At what pressure does the band gap of AlCl3 (C2/m) reach 7.37 eV, within 0.03 eV? Calculations with G0W0@PBE in VASP answer this question. Before these calculations, the structures were relaxed with PBE+D3(BJ). The available runs are limited to 0, 1, 2 and 4 GPa.

The first run, at 0 GPa, gives 7.89 eV. With the first run at the edge of the range and its value too high, one side of the range is closed. The next run is at 1 GPa. Its value is 7.71 eV. The last two runs define a straight line. It meets the target at roughly 2.9 GPa, so the next run is at 2 GPa. The value is 7.58 eV. By a linear estimate, the target lies at about 3.6 GPa. The closest setting we can use is 4 GPa, which gives 7.38 eV. The result falls within the tolerance around the target. The search is complete after four runs.

The following table gathers the runs just described. Their order is the order of execution.

```
pressure (GPa)  band gap (eV)
0                        7.89
1                        7.71
2                        7.58
4                        7.38
```